Using VASP at the TASK level, we search for the thickness of a film with (110) faces at which the band gap of Mg2C (antifluorite) equals 1.179 eV within 0.050 eV. The crystal structures were relaxed beforehand with r2SCAN. Runs could be performed exclusively at 3.8, 7.7, 11.5 and 15.3 Å, and no intermediate settings were considered.

An initial calculation at 15.3 Å yields 1.314 eV. A result that is too high at the outermost setting leaves only one direction open. The subsequent run therefore used 7.7 Å, for which the value was 0.927 eV. With the target enclosed by the results at 7.7 Å and 15.3 Å, we proceed to 11.5 Å, which lies between them, and obtain 1.182 eV. The value thus meets the target of 1.179 eV within the stated tolerance, and the search ends here after three runs.